We calculate the effective hole mass of 9 crystals that contain selenium one by one with r2SCAN in VASP until one reaches 0.41 mₑ within 0.02 mₑ.

The table below collects the minimum direct gap of every candidate from earlier calculations.

| candidate | minimum direct gap (eV) |
|---|---|
| Cd2Pb3Te3Se2 (Cm) | 1.5 |
| Sc2AgAsSe2 (I-4m2) | 1.9 |
| MgIn4CdSe8 (F-43m) | 1.1 |
| AlGaCu2Se2S2 (C2) | 1.3 |
| MgZnPbSe3 (P3m1) | 1.7 |
| Cd5Se2S3 (Cm) | 1.3 |
| InCu2BSe4 (I-4) | 1.0 |
| GaAgSe2 (I-42d) | 0.8 |
| Mg3Te2Se (Imm2) | 2.8 |

Earlier results for crystals that contain selenium show that those with a larger minimum direct gap mostly have a larger effective hole mass. This guides the choice of candidates.

The search starts at GaAgSe2, whose effective hole mass is 0.25 mₑ. To bring the result up, we take a crystal with a larger minimum direct gap, namely MgIn4CdSe8 at 1.1 eV. Its result is 0.88 mₑ. A straight line through the last two results puts the target at a minimum direct gap of about 0.9 eV. Of the remaining candidates, InCu2BSe4 comes closest, with 1.0 eV, and gives 0.32 mₑ. None of the untried candidates has a minimum direct gap between 1.0 eV and 1.1 eV, the range in which the results so far and the search rule place the wanted crystal. The search therefore ends after three runs without finding it. The closest value belongs to InCu2BSe4, at 0.32 mₑ.